Screening crystals of four elements for a target effective electron mass

The goal is an effective electron mass of 0.23 mₑ, within 0.03 mₑ, among 12 crystals of four elements. The candidates are calculated one by one with LDA in the unnamed plane-wave code. For each candidate, the band gap is known from earlier work, and the table below summarises it.

| candidate | structure | band gap (eV) |
|---|---|---|
| BaZr2PbO6 | Pmm2 | 3.390 |
| YSc2Ga2N5 | Imm2 | 0.723 |
| SrSc2TiO6 | R32 | 2.301 |
| ZnAl2SiO6 | I4/m | 1.849 |
| ZrHf2GeO8 | C2 | 2.948 |
| Zn2HgSeS2 | Cm | 0.686 |
| LaLuAl2O6 | I-42m | 3.781 |
| ScAlIn2O6 | Cm | 2.520 |
| BaHfTi2O7 | Imma | 2.572 |
| MgZnIn4O8 | F-43m | 1.702 |
| GaInSeS | R3m | 0.670 |
| AlInCdO4 | R3m | 1.143 |

Among crystals of four elements, a larger band gap has mostly gone together with a larger effective electron mass in earlier results. We use this to choose the next candidate.

1. A first calculation for BaZr2PbO6 gives an effective electron mass of 0.68 mₑ.
2. The target lies below this value. The next crystal should have a smaller band gap, and ZnAl2SiO6, at 1.849 eV, is chosen. Its result is 0.34 mₑ.
3. Drawing a straight line through the two latest results suggests a band gap of roughly 1.350 eV. The closest remaining crystal is AlInCdO4, at 1.143 eV, which yields 0.24 mₑ.

This is the crystal we were looking for, so the search ends here, after three runs.